One at a time, 11 sheets that contain tungsten are examined with PBE in CP2K to find a crystal whose density of states near the Fermi level comes to 0.658 states/eV per atom, within 0.010 states/eV per atom. For each candidate, the mean nearest-neighbour distance is already known from previous calculations:

```
candidate,mean nearest-neighbour distance (Å)
Ta4WS10,2.46
WSnS4,2.45
PtWSe4,2.55
NbW2SeS5,2.44
WTeSe6,2.50
ZrWSeS3,2.48
TaWTe3S,2.59
NbWTe4,2.77
ReWSe2S2,2.44
VW2SeS5,2.40
WSeO6,1.77
```

Previous results for sheets that contain tungsten reveal that the mean nearest-neighbour distance and the density of states near the Fermi level tend to rise together, those with a larger mean nearest-neighbour distance mostly having a higher density of states near the Fermi level. This helps to narrow the search.

Beginning with PtWSe4, the density of states near the Fermi level is found to be 0.501 states/eV per atom.

The result falls short of the target, and the search turns to a larger mean nearest-neighbour distance. The choice is NbWTe4, at 2.77 Å, which yields 0.660 states/eV per atom.

This is the crystal the search was meant to find, and it took two runs to reach it.